For Pt3Se4S2 (P3m1), the share of Se replaced by Br giving a distance to the site's neighbours of 2.6148 Å (within 0.0030 Å) is determined by a series of PBE+D3(BJ) runs in the unnamed code. No settings other than 0, 3.57, 6.25 and 25 % were considered in the runs.

The first calculation, at 25 %, results in 2.6744 Å. The first run was made at the extreme setting and gave a value that is too high, so only settings on one side remain. The next run, at 3.57 %, gives 2.6077 Å. From the last two runs, a straight line suggests about 5.9 %. The closest setting available is 6.25 %, which yields 2.6162 Å. This is within the tolerance, and the search is ended.